We look for the pressure that gives GaSb (I-4m2) a lattice parameter c of 3.1080 Å, to within 0.0020 Å, using MACE-MPA-0 in MACE 0.3.16. The only settings we can calculate are 0, 0.5, 1 and 1.5 GPa.

We begin with 0 GPa, which yields 3.1186 Å. So far the value is too high, and pressure usually shortens the lattice parameters. This points to 1 GPa as the next setting. It gives 3.0959 Å. The linear estimate from the last two runs points to 0.47 GPa. We run at 0.5 GPa, the closest setting we have, and get 3.1069 Å. That lies close enough to 3.1080 Å, and the search ends after three runs.